Runs with PBE in Quantum ESPRESSO 7.5 are used to pin down the biaxial strain in the (001) plane at which the density of HfNiSi (half-Heusler) equals 9.107 g/cm³, to within 0.010 g/cm³. Worth bearing in mind that runs are limited to -2.25, -1.5, -0.75 and 0 %.

We begin at 0 %, which gives 9.020 g/cm³. −1.5 % was chosen next because stretching a crystal usually lowers its density and the last value was too low. It comes out at 9.193 g/cm³. A straight line through the last two runs reaches the target at about −0.75 %. The nearest setting available is −0.75 %, which gives 9.107 g/cm³. This meets the target of 9.107 g/cm³ to within the tolerance, and the search ends.